The question is at which strain along [11-20] under uniaxial stress the transverse strain of WMoSe3S (P3m1) reaches -0.30 %, within 0.03 %. I answered it with PBE+D3(BJ) calculations in VASP 6.6.1. I can only run the calculations at -1.6, -0.8, +0.8 and +1.6 %, so the answer has to come from one of those settings.

My first run was at +0.8 %, which gives -0.14 %. At this point the value is too high. Since a crystal that is stretched in one direction usually shrinks across it, I moved to +1.6 %, which gave -0.29 %. This is close enough to -0.30 %, so no further runs were needed.